### Target minimum direct gap for GeBi4Te7 (P-3m1): a search over shear strain between [1-100] and [0001]

Here the shear strain between [1-100] and [0001] is varied until the calculated minimum direct gap of GeBi4Te7 (P-3m1) lies within 0.010 eV of 0.324 eV. All runs use LDA in GPAW with local orbitals. These calculations start from structures relaxed in a preceding step with rev-vdW-DF2. No runs can be made between the listed settings, which are 0, +2.25, +4.5 and +6.75 %.

The search begins at 0 %, where the calculation gives 0.405 eV. With the starting setting at the edge of what is available and its result above the target, the search can only proceed in one direction. It moves to +2.25 %, where the calculation returns 0.396 eV.

The value approached the target but did not reach it, so the next run is made further along, at +4.5 %, giving 0.361 eV. A linear estimate based on the last two runs gives about +6.9 %, and the run at the nearest available setting, +6.75 %, results in 0.304 eV. The search ends without a setting that satisfies the tolerance. Its best result comes from +6.75 %, at 0.304 eV. Since the target of 0.324 eV falls between the values for the adjacent settings +4.5 % and +6.75 %, a linear estimate between them puts the matching setting near +6.0 %.